**Which of the films that contain beryllium comes closest to the wanted work function**

This search runs through 10 films that contain beryllium to find a work function of 4.44 eV, allowing 0.05 eV. Calculations with PBEsol in GPAW 26.7.0 are done for one crystal at a time. For each candidate, the mean nearest-neighbour distance is already available from previous calculations.

| candidate | crystal structure | film | mean nearest-neighbour distance (Å) |
|---|---|---|---|
| Mg2BeHgS4(110) | – | 11 Å, Be at the surface | 2.427 |
| Hf3Be2Ru5(110) | – | 11 Å, Be at the surface | 2.514 |
| BeGeAsP(11-20) | R3m | 5.6 Å | 2.220 |
| BeAu(001) | P2_13 | 11.6 Å | 2.405 |
| Be3Ni(100) | I4/mmm | 7.8 Å | 2.171 |
| CaBe2Ge2(110) | P4/nmm | 8.0 Å | 2.442 |
| BeCoNiGe(110) | F-43m | 7.7 Å | 2.297 |
| ZrBeSi(11-20) | P6_3/mmc | 5.6 Å | 2.356 |
| Hf3Be2Sn5(11-20) | – | 8 Å, Be at the surface | 2.798 |
| Ti3Be2Ga(10-10) | P-3m1 | 7.3 Å | 2.455 |

The choice is guided by earlier results for films that contain beryllium. In these, a larger mean nearest-neighbour distance mostly accompanies a smaller work function.

1. The first candidate is BeAu(001). Its work function comes out as 4.83 eV.
2. Since the value is too high, the search moves to a larger mean nearest-neighbour distance. Hf3Be2Ru5(110), with 2.514 Å, gives 4.48 eV.

The search is complete. This crystal is the one that was looked for.